Among 14 point defects in crystals that contain scandium, we look for one with a substitution energy of 0.76 eV, within 0.10 eV. The substitution energy is calculated with PET-OMAD-S using UPET, for one candidate after another. We begin with what is already known. Earlier calculations provide the change in volume per atom for every candidate, and these values are collected here.

| candidate | crystal structure | defect | change in volume (%) |
|---|---|---|---|
| Y2ScInN4 | C2/m | Sn-doped, cell of 32 atoms | -0.36 |
| ScN | rock salt | Zr-doped, cell of 32 atoms | 0.35 |
| YScGaAu | P-43m | La-doped, cell of 32 atoms | 1.17 |
| Y4ScAs5 | I4/m | Hf-doped, cell of 40 atoms | -0.43 |
| Sc7P3 | P6_3mc | W-doped, cell of 40 atoms | -1.46 |
| Y2Sc2AlN5 | R3m | Hf-doped, cell of 30 atoms | -1.66 |
| ScPtSb | half-Heusler | Ca-doped, cell of 48 atoms | 0.71 |
| ScTaPb2O6 | Pmm2 | Bi-doped, cell of 40 atoms | -0.02 |
| ScRh3B | Pm-3m | Al-doped, cell of 35 atoms | 3.55 |
| Sc2Al2InN5 | R3m | Pb-doped, cell of 40 atoms | 1.04 |
| YScInN3 | P3m1 | Sr-doped, cell of 24 atoms | 1.75 |
| Sc2GaInN4 | P3m1 | Sn-doped, cell of 32 atoms | 1.50 |
| BaScCuSe3 | Cmcm | Cl-doped, cell of 36 atoms | 0.24 |
| ScNbSi4 | I4/mmm | W-doped, cell of 24 atoms | -0.99 |

Among point defects in crystals that contain scandium, earlier results show a general pattern: where the change in volume per atom is larger, the substitution energy is mostly higher as well. This helps guide the search.

1. We begin with Cl-doped BaScCuSe3. Its substitution energy comes out as -0.01 eV.
2. As the value falls short of the target, a crystal with a larger change in volume per atom is chosen next. This is Pb-doped Sc2Al2InN5, at 1.04 %, and the result is 2.47 eV.
3. A linear estimate from the two most recent results suggests a change in volume per atom of roughly 0.49 %. The closest candidate left is Zr-doped ScN, at 0.35 %, which yields -0.30 eV.
4. Joining the last two results with a straight line points to a change in volume per atom near 0.61 %. The closest remaining candidate is Ca-doped ScPtSb, at 0.71 %, which yields 0.75 eV.

This matches the target within the tolerance, so this crystal is the one we were looking for.